Here we look for the biaxial strain in the (11-20) plane at which the volume per atom of SiGe4Sn (P3m1) equals 24.215 Å³, within 0.030 Å³, based on MACE-MPA-0 calculations in MACE. Runs are available only at the following settings: -2.25, -1.5, -0.75 and 0 %.

The search starts at 0 %, which gives 24.651 Å³.
Going to -0.75 % is the natural next step, because the value is too high and stretching a crystal usually gives it more volume. The run at -0.75 % gives 24.427 Å³.
The last two runs, joined by a straight line, give an estimate of about -1.46 %. The next run therefore goes to -1.5 %, the nearest available setting, giving 24.210 Å³.
This is close enough to 24.215 Å³, so no further runs are needed.